Strain along [010] under uniaxial stress and the mean nearest-neighbour distance of Fe2Co3Ni3 (Fmmm)

Problem: determine the strain along [010] under uniaxial stress that gives Fe2Co3Ni3 (Fmmm) a mean nearest-neighbour distance of 2.474 Å ± 0.001 Å. Method: PET-OMat-S, as run in UPET. For this question, the available settings are -4.5, -3, -1.5 and 0 % only.

A first calculation at -3 % gives 2.466 Å. The value so far is too low. Since stretching a crystal usually moves its atoms apart, the next setting is 0 %, which gives 2.483 Å. From a linear estimate based on the last two runs, the target should be reached at roughly -1.6 %. The nearest available setting is -1.5 %, so the next run is made there. It gives 2.474 Å. This meets the target of 2.474 Å within the tolerance. The search is complete.

For reference, the runs described so far are listed below in chronological order.

| strain (%) | mean nearest-neighbour distance (Å) |
|---|---|
| -3 | 2.466 |
| 0 | 2.483 |
| -1.5 | 2.474 |